A step-by-step search among crystals that contain lithium for a target maximum zone-centre phonon frequency without LO shift

We have 10 crystals that contain lithium. We want one with a maximum zone-centre phonon frequency without LO shift of 398 cm⁻¹, give or take 30 cm⁻¹. Each candidate is calculated separately with PET-MAD-S 1.6 in UPET.

Before starting, look at the mean atomic mass. The table gives it for all candidates.

\begin{tabular}{lrr}
\hline
candidate & structure & mean atomic mass (u) \\
\hline
LiAgH3 & R3c & 23.6 \\
Na2Li3F5 & I4/mmm & 16.2 \\
Li3Ag & Fm-3m & 32.2 \\
LiAlPBr & P6\_3mc & 36.2 \\
LiInSn & half-Heusler & 80.2 \\
Ca4Li2CdAg & R-3m & 49.3 \\
LiAgF2 & Cm & 38.2 \\
Li4AsH & I4\_1/a & 17.3 \\
Cs3RbLi2In2I12 & R3m & 112.5 \\
KLiPdBr4 & Pmmm & 67.4 \\
\hline
\end{tabular}

The mean atomic mass is a good guide here. For crystals that contain lithium, earlier results show that a higher mean atomic mass mostly means a lower maximum zone-centre phonon frequency without LO shift. We choose candidates with this in mind.

1. First we calculate Na2Li3F5. The result is 595 cm⁻¹.
2. The value lies above the target. The next candidate should have a higher mean atomic mass. LiAgF2 has 38.2 u, and it gives 512 cm⁻¹.
3. A straight line through the last two results puts the target at a mean atomic mass of about 68.4 u. Of the remaining candidates, KLiPdBr4 comes nearest (67.4 u), and it gives 255 cm⁻¹.
4. By a straight line through the last two points, the target lies near 51.2 u in mean atomic mass. Ca4Li2CdAg (49.3 u) is nearest and gives 273 cm⁻¹.

This search ends without finding the wanted crystal. The results so far narrow the mean atomic mass down to a range. The search rule narrows it in the same way. That range runs from 38.2 u to 49.3 u. No untried candidate has a mean atomic mass inside it. The closest we came was LiAgF2, at 512 cm⁻¹.